### Shear strain between [001] and [100] required for a target mean nearest-neighbour distance in BN (Fmm2)

Target: a mean nearest-neighbour distance of 1.4429 Å for BN (Fmm2), to within 0.0010 Å. Variable: shear strain between [001] and [100]. Calculations: r2SCAN+rVV10, the unnamed code. Calculations are available only at 0, +2.25, +4.5 and +6.75 %.

Starting at +6.75 %, the value obtained is 1.4194 Å.

The value from the first run, taken at the outermost setting, was too low. This left one side of the range open, and +4.5 % was tried next, with the result 1.4272 Å.

A straight line through the last two runs reaches the target at about 0.0 %. The nearest available setting is 0 %, which gives 1.4431 Å.

This meets the target within the tolerance. No further runs were made.

The following table lists all runs, ordered by time of execution.

| strain (%) | mean nearest-neighbour distance (Å) |
|---|---|
| 6.75 | 1.4194 |
| 4.5 | 1.4272 |
| 0 | 1.4431 |